The task is to find the strain along [100] under uniaxial stress at which ZrHf2TiO8 (Pmm2) has a minimum direct gap of 2.32 eV, to within 0.01 eV. The calculations use AM05 in SIESTA. The crystal structures were relaxed beforehand with a different method, PBE. Only -1.5, 0, +1.5 and +3 % can be chosen as settings for a run.

Our first calculation is at 0 %. It gives 2.40 eV.

The value is above the target, but one run does not show the direction. So we try -1.5 %, which gives 2.43 eV.

Fitting a straight line through the last two results gives about +4.0 %. The next run is at +3 %, as close as we can get, and it gives 2.32 eV.

So the answer is +3 %, giving 2.32 eV. It took three runs to get there.

Here are the runs from this section once more, in the order in which they were done.

| strain (%) | minimum direct gap (eV) |
|---|---|
| 0 | 2.40 |
| -1.5 | 2.43 |
| 3 | 2.32 |